## Crystals that contain tantalum: a search on formation energy

Target: a formation energy of −0.4765 eV/atom, within 0.1000 eV/atom. The candidates are 15 crystals that contain tantalum. We run r2SCAN calculations in VASP, one crystal after another.

The table below shows the mean nearest-neighbour distance for each candidate. These values come from earlier calculations.

| candidate | mean nearest-neighbour distance (Å) |
|---|---|
| TaFe3 (Fm-3m) | 2.56 |
| TaNbB2 (P4/mmm) | 2.30 |
| Ti2TaNbSi8 (Pm) | 2.50 |
| TaSbO5 (I4mm) | 1.90 |
| TaRhO4 (I4_1md) | 1.97 |
| YTaO4 (Cmmm) | 2.03 |
| TaRu (Imma) | 2.69 |
| TaNbVC3 (P3m1) | 2.17 |
| Ta3NbMo4 (P4/mmm) | 2.79 |
| KTaO3 (Cmcm) | 2.03 |
| BaTaNO2 (P4mm) | 2.13 |
| TiTa2Al9 (C2/m) | 2.70 |
| Ta2NbSb (Ama2) | 2.71 |
| Ta6CN2 (P-31m) | 2.16 |
| ScTaPb2O6 (Pmm2) | 2.05 |

In earlier results for crystals that contain tantalum, candidates whose mean nearest-neighbour distance is larger mostly have a formation energy that is higher. We rely on this when choosing. The search begins with TaFe3, which gives −0.0127 eV/atom. Too high. We move to a smaller mean nearest-neighbour distance and try Ti2TaNbSi8 (2.50 Å). The result is −0.4338 eV/atom. This is the crystal the search was after. It took two runs to find it.